Among 16 crystals of space group C2/m, one with a maximum zone-centre phonon frequency without LO shift of 220.3 cm⁻¹, within 20.0 cm⁻¹, was searched for by calculating candidates one by one with PET-OMat-S in UPET. Values of the mean nearest-neighbour distance from earlier calculations are available for all candidates and are collected in the table below.

\begin{tabular}{lr}
\hline
candidate & mean nearest-neighbour distance (Å) \\
\hline
Zr5SnN6 & 2.2605 \\
NiRuSi4 & 2.3527 \\
W6Mo & 2.7536 \\
Ba2Ca5 & 3.9163 \\
TiNbMo2O8 & 2.0105 \\
Sc2Al3InN6 & 2.0041 \\
HfTi2Nb3C6 & 2.2000 \\
Hf5SnN6 & 2.2247 \\
HfTi3C4 & 2.1739 \\
Hf2TiNbO8 & 2.0377 \\
TiNbMo2 & 2.7241 \\
Al8PtRh2Ru & 2.5290 \\
HfNbAl6 & 2.7395 \\
Cd4Pd3 & 2.7568 \\
Ti5C2N3 & 2.1246 \\
Nb2Mo3 & 2.7620 \\
\hline
\end{tabular}

Earlier results for crystals of space group C2/m show that those with a larger mean nearest-neighbour distance mostly have a lower maximum zone-centre phonon frequency without LO shift, and this trend guided the choice of candidates.

1. Starting with Sc2Al3InN6, we obtain a maximum zone-centre phonon frequency without LO shift of 719.4 cm⁻¹.
2. Being too high, the value calls for a larger mean nearest-neighbour distance. For Cd4Pd3, with 2.7568 Å, the result is 182.7 cm⁻¹.
3. Assuming a linear relation between the last two points, the target corresponds to a mean nearest-neighbour distance of roughly 2.7041 Å. Among the candidates left, TiNbMo2 is closest at 2.7241 Å, and it yields 246.5 cm⁻¹.
4. With the value above the target, we turned to W6Mo, whose mean nearest-neighbour distance is larger at 2.7536 Å, giving 231.2 cm⁻¹.

Since its value matches the target of 220.3 cm⁻¹ within the tolerance, this crystal is the one that was looked for.